The strain along [010] under uniaxial stress that gives Sc2GaInO6 (Cm) a chosen band gap

We seek the strain along [010] under uniaxial stress for which the band gap of Sc2GaInO6 (Cm) equals 2.993 eV within 0.010 eV. The calculations are done with PBE using VASP. Only the settings -1.5, -0.75, 0, +0.75 and +1.5 % were available for the runs.

Run one is at 0 %, with a result of 3.086 eV. The value exceeds the target. A second run at -1.5 % is needed to find the direction. It yields 3.240 eV. Fitting a straight line to the last two runs points to about +0.91 %. We take +0.75 % as the nearest option. The result is 3.015 eV. The last step went the right way but not far enough. The next run is at +1.5 %, further on. It gives 2.957 eV. The settings +0.75 % and +1.5 % are neighbours, and their results bracket the target of 2.993 eV. Both results miss the tolerance. The closest result, 3.015 eV, comes from +0.75 %. Interpolating linearly between the two gives an estimate of about +1.03 %.